The question here is at which share of Ti replaced by Zr the mean nearest-neighbour distance of TiSiO4 (P2) reaches 1.681 Å, within 0.002 Å. It is answered with PBEsol calculations in Quantum ESPRESSO. For this question the available runs cover 0, 33.3, 66.7 and 100 % only.

Starting at 0 %, the calculation gives 1.676 Å. The opening run sat at the end of the available range and fell short of the target. Only one direction is left to try, so 33.3 % follows, with a result of 1.682 Å. The result lies within the allowed deviation from the target, so the search ends after two runs. An interpolation between the runs places the exact value of 1.681 Å at roughly 27.8 %.